**Searching among crystals that contain copper for a given density**

One of 13 crystals that contain copper is wanted whose density is 3.376 g/cm³ within 0.300 g/cm³. The density comes from r2SCAN runs in the unnamed plane-wave code, one crystal per run. For all candidates, the mean atomic mass is known in advance:

\begin{tabular}{lrr}
\hline
candidate & structure & mean atomic mass (u) \\
\hline
CuCNO & Cm & 26.4 \\
NiCuAgSn & R3m & 87.2 \\
CuCrO2 & C2/m & 36.9 \\
Cu2AgSn & Amm2 & 88.4 \\
MnCo2Ni2CuPt2 & P4/mmm & 93.0 \\
CuRuW2 & I4/mmm & 133.1 \\
AlGaCu2Te2Se2 & C2 & 79.6 \\
NiCu2SnS4 & I-4 & 54.1 \\
Ga2CuAgTe3Se & Cm & 96.6 \\
Ba2CuSe3 & P-6 & 95.9 \\
TiCu & P4/mmm & 55.7 \\
SrZn4Cu & Cmmm & 68.8 \\
AlCuSnAs2 & Pmmm & 71.8 \\
\hline
\end{tabular}

Earlier results for crystals that contain copper show that those with a higher mean atomic mass mostly have a higher density. This guides the choice of candidates.

1. Starting with SrZn4Cu, the density comes out at 6.454 g/cm³.
2. The result is above the target. We move to a lower mean atomic mass and take CuCrO2 (36.9 u), which gives 5.659 g/cm³.
3. The value exceeds the target, so the next candidate has a lower mean atomic mass. CuCNO, at 26.4 u, gives 3.304 g/cm³.

It meets the target 3.376 g/cm³, and the search ends with this crystal.